## Search for the biaxial strain in the (100) plane at which HC4BrN (P-1) reaches a given volume per atom

For HC4BrN (P-1), the biaxial strain in the (100) plane is varied until the volume per atom comes to 13.687 Å³ within 0.030 Å³. Runs use the unnamed code with r2SCAN+D3(BJ). The available settings are 0, +1.2, +2.4 and +3.6 %. Runs at other settings are not possible.

The first run, at 0 %, gives 13.498 Å³. The value is too low, and stretching a crystal usually gives it more volume. The next setting is therefore +1.2 %, with a result of 13.671 Å³. The tolerance is met, which completes the search after two runs.